For Pb2SeS (P4/nmm), I want to know at which strain along [001] under uniaxial stress the density equals 7.916 g/cm³ to within 0.008 g/cm³. I run VASP 6.6.1 with r2SCAN at a series of settings to find out. I can only run calculations at the following settings: -2.4, -1.6, -0.8 and 0 %.

My first calculation was at 0 %. The result is 7.759 g/cm³. The value so far was too low. Since stretching a crystal usually lowers its density, I moved to -0.8 %, on the side this points to, and obtained 7.808 g/cm³. From a straight line through the two most recent points, the target should be near -2.56 %. Running at -2.4 %, the closest available setting, gives 7.911 g/cm³. With 7.911 g/cm³ at -2.4 %, the target of 7.916 g/cm³ is met. In all I made three runs.